This part of the data set asks at which pressure the elastic constant C44 of AlIr (CsCl type) reaches 137.37 GPa, within 1.00 GPa. The answer comes from calculations with PBE in Quantum ESPRESSO. Calculations exist at 0, 2.5, 5 and 10 GPa. Settings in between were not run.

The first setting tried is 0 GPa, and the result is 126.05 GPa. The first run used a setting at one end of the available range, and its value came out too low. Only settings on one side of it remain, so the next run uses 5 GPa. It gives 136.82 GPa. That lies close enough to the target of 137.37 GPa, so no further runs are needed.